Using SCAN in VASP 6.6.1, the ionisation energy is calculated for one candidate after another, in order to find which of 9 films with (11-20) faces reaches 5.89 eV within 0.05 eV. The geometries used here come from a relaxation carried out beforehand with PBE.

Earlier calculations provide the band gap for every candidate, as shown below.

```
candidate,crystal structure,film,band gap (eV)
AlN(11-20),wurtzite,7.8 Å,3.2
BN(11-20),wurtzite,7.7 Å,4.5
ScGaN2(11-20),P3m1,8.5 Å,2.1
AlInSbAs(11-20),R3m,6.6 Å,0.5
Sc3AlN4(11-20),R-3m,6.3 Å,1.5
RhAgO2(11-20),R-3m,6.2 Å,0.4
LaLu2ScO6(11-20),–,"8 Å, Sc at the surface",3.2
Mg3Bi2(11-20),P-3m1,4.7 Å,1.1
Mg2ZnCdO4(11-20),P3m1,5.1 Å,2.0
```

Among films with (11-20) faces, a larger band gap has in earlier results mostly gone with a higher ionisation energy, and the search is guided accordingly. The first crystal calculated is ScGaN2(11-20), with a result of 4.53 eV. To raise the result, the search moves to a larger band gap: AlN(11-20), with 3.2 eV, gives 5.90 eV. This lies within the tolerance, and the crystal is accordingly the one sought.